The aim of this search is the thickness of a film with (100) faces that brings the electron affinity of SnSiO4 (Pmn2_1) to 5.899 eV within 0.008 eV. All runs use PBEsol in GPAW. My runs are restricted to 4.4, 5.9, 7.4 and 8.9 Å.

At 8.9 Å I get 5.877 eV.

First run: extreme setting, value too low. Remaining settings lie on one side. Run at 7.4 Å gives 5.898 eV. This meets the target within the tolerance, so I concluded the search after two runs.